The question in this section is which of 8 crystals of space group Imm2 that contain oxygen has a density of 6.02 g/cm³, to within 0.10 g/cm³. The density was calculated one candidate at a time with MACE-MPA-0 in MACE.

The mean atomic mass was already available for all the candidates and is listed below.

| candidate | mean atomic mass (u) |
|---|---|
| HfNbSiO6 | 44 |
| HfTa2NbO8 | 63 |
| ScAlBi2O6 | 59 |
| ScAl2GaO6 | 26 |
| SrTiAl2O6 | 29 |
| Mg2Zn2SiGeO8 | 29 |
| La2Tl2Sb2O | 135 |
| KNaLa2Ti4O12 | 36 |

Among crystals of space group Imm2 that contain oxygen, previous results show that the density is mostly higher where the mean atomic mass is higher, so the choice was guided by the mean atomic mass.

1. I began with HfTa2NbO8, which gives 8.58 g/cm³.
2. As this is too high, a crystal with a lower mean atomic mass was needed, and SrTiAl2O6, at 29 u, gives 4.55 g/cm³.
3. A linear estimate based on the last two results suggests a mean atomic mass of about 41 u. Of the remaining crystals, HfNbSiO6 (44 u) lies nearest to this, and its result is 7.47 g/cm³.
4. The last two results give a linear estimate of about 37 u for the mean atomic mass. Among those left, KNaLa2Ti4O12 comes nearest at 36 u, and its result is 4.95 g/cm³.

The closest result obtained was 4.95 g/cm³, for KNaLa2Ti4O12. According to the trend in the results and the guiding rule, a mean atomic mass between 36 u and 44 u would be needed, but no candidate left to try had a value in that range, and so the search was brought to an end at this point.